We determine the biaxial strain in the (0001) plane at which the band gap of ZrSiC2 (P3m1) reaches 0.86 eV, within 0.01 eV, using PBEsol calculations in the unnamed code. Calculations are available only at -1.6, -0.8, 0, +0.8 and +1.6 %.

At 0 %, the first calculation yields 0.83 eV. The value is too low. One run cannot indicate the direction, so we add a second run at +1.6 %, which gives 0.90 eV.

A straight line through the two most recent points meets the target near +0.69 %. The run at +0.8 %, the nearest possible setting, yields 0.86 eV. This meets the target: at +0.8 %, the value is 0.86 eV.

In order of execution, the runs are as follows.

```
strain (%)  band gap (eV)
0                    0.83
1.6                  0.90
0.8                  0.86
```